A crystal with the wanted volume per atom among crystals that contain strontium

Here is the search for a volume per atom of 15.38 Å³, within 0.10 Å³, among 10 crystals that contain strontium. Each candidate was calculated in turn with PBE+U in VASP 6.6.1.

Below is the mean atomic mass of each candidate, which was known beforehand.

```
candidate              mean atomic mass (u)
Sr2Mn2Zn5F18 (P-1)                     35.3
Ba2Sr2Ni3F14 (P-62m)                   42.5
Sr2EuI6 (C2/c)                        121.0
SrMnSnO4 (P2_12_12_1)                  46.5
Sr6Y2Fe4O15 (C2)                       43.2
Sr3VCoO7 (Aea2)                        40.4
Sr5V2SbO10 (Cm)                        45.7
Sr3CrRu2O9 (Cmcm)                      44.1
Sr6Mn2Rh3O15 (R32)                     45.6
SrVGe3O9 (P-6c2)                       35.7
```

The guide here was a trend from earlier results for crystals that contain strontium, in which a higher mean atomic mass mostly comes with a larger volume per atom.

1. Starting with Sr6Mn2Rh3O15, I got a volume per atom of 13.72 Å³.
2. Too low, so I picked SrMnSnO4, whose mean atomic mass of 46.5 u is higher. Its result was 16.49 Å³.
3. That is too high, so the next candidate needed a lower mean atomic mass: Sr5V2SbO10, with 45.7 u. It gave 14.92 Å³.

Unfortunately, the search ended without finding it. What the results and the search rule point to is a mean atomic mass between 45.7 u and 46.5 u, and there is no untested candidate left in that range. The closest value was that of Sr5V2SbO10, at 14.92 Å³.